This entry records a search for the biaxial strain in the (001) plane at which Zn4SiGeSn2N8 (P1) attains a band gap of 1.505 eV to within 0.009 eV, using r2SCAN in VASP. The geometries are taken from an earlier relaxation carried out with PBE. Calculations for this entry are available only at -3, -2, -1 and 0 %.

The opening run is made at −2 % and comes out at 1.637 eV. The result is above what is sought. To learn which way the setting should change, a second calculation is done at −1 %, which gives 1.587 eV. A linear estimate from the last two results puts the target near +0.6 %, so the next run is at 0 %, the closest setting available, and gives 1.503 eV. This meets the target of 1.505 eV within the tolerance, and the search is complete.